Looking through crystals of space group Imm2 for a given formation energy

I am looking for a crystal among 9 crystals of space group Imm2 whose formation energy is -0.515 eV/atom, within 0.010 eV/atom. Each candidate is calculated in turn with WC in SIESTA.

For each candidate, the table below lists the mean nearest-neighbour distance from earlier calculations.

| candidate | mean nearest-neighbour distance (Å) |
|---|---|
| GeBi2Te2Se2 | 2.81 |
| Al5As4P | 2.43 |
| Hf2SiC | 2.24 |
| Al3SbAsP | 2.48 |
| GeSb2Te2Se2 | 2.75 |
| Al3In2As4P | 2.49 |
| AlIn2SbAs2 | 2.57 |
| Ga5Sb2As3 | 2.50 |
| Al3As2P | 2.41 |

Among crystals of space group Imm2, the mean nearest-neighbour distance and the formation energy have mostly risen together in earlier results: where the mean nearest-neighbour distance is larger, the formation energy is usually higher. The search uses this as a guide. First candidate: GeBi2Te2Se2, with a formation energy of -0.130 eV/atom. The result is above the target. I turn to a crystal with a smaller mean nearest-neighbour distance, Al3As2P (2.41 Å), which gives -0.515 eV/atom. With this, the crystal that meets the target of -0.515 eV/atom is found, and the search ends.